This search concerns Zr3HfO8 (Pmm2): which biaxial strain in the (100) plane brings its mean nearest-neighbour distance to 2.060 Å, within 0.001 Å? Each run is a calculation with PBEsol in VASP. Only the settings 0, +0.8, +1.6 and +2.4 % are available for runs.

Starting at +0.8 %, the result is 2.067 Å. The value is too high, but a single run does not indicate the direction. A second run at +1.6 % gives 2.063 Å. From a straight line through the last two points, about +2.20 % is expected to meet the target. The nearest setting is +2.4 %, and it gives 2.059 Å. This value meets the tolerance, and no further runs are needed.